Search over biaxial strain in the (110) plane for a set density of BaF2 (fluorite)

The density of BaF2 (fluorite) should come to 4.87 g/cm³ (tolerance 0.01 g/cm³). The biaxial strain in the (110) plane is varied, and each setting is calculated with PW91 in GPAW 26.7.0. We can set up runs at -3, -2, -1 and 0 % and at no other setting.

Starting at 0 %, the calculation gives 4.76 g/cm³.

Current value too low. As stretching a crystal usually lowers its density, -2 % is the setting to try now. It gives 4.87 g/cm³. This meets the target of 4.87 g/cm³. Search ends.